# Which biaxial strain in the (11-20) plane gives BaCaF4 (R-3m) the mean nearest-neighbour distance we want?

The task is to find the biaxial strain in the (11-20) plane at which BaCaF4 (R-3m) has a mean nearest-neighbour distance of 2.3909 Å, within 0.0010 Å, using PBEsol calculations in Quantum ESPRESSO. Runs are possible at -0.75, 0, +0.75 and +1.5 %, and at no other settings.

The first run, at 0 %, gives 2.4073 Å. It is well established that stretching a crystal usually moves its atoms apart. Given that the current value is too high, -0.75 % is the natural next choice, and it yields 2.3910 Å. Close enough: the search is complete.